The aim here is to find the share of Zn replaced by Hg for which ZnTe (zinc blende) has a mean nearest-neighbour distance of 2.716 Å, to within 0.008 Å. Calculations were carried out with LAMMPS 22 Jul 2025 at the Stillinger-Weber level. Runs are available at 0, 25, 50, 75 and 100 % and at no other settings.

At 0 %, the calculated value is 2.642 Å.

Since the first run was made at an extreme setting and the value obtained was too low, the remaining settings all lie on one side. Of these, 50 % is the next, and it gives 2.689 Å.

From the last two runs, a linear estimate puts the target at approximately 79 %. At 75 %, the closest available setting, the value is 2.713 Å.

This lies within the tolerance, and the search ends here.

The following table gives every run mentioned above, in the sequence in which the runs were carried out.

| share replaced (%) | mean nearest-neighbour distance (Å) |
|---|---|
| 0 | 2.642 |
| 50 | 2.689 |
| 75 | 2.713 |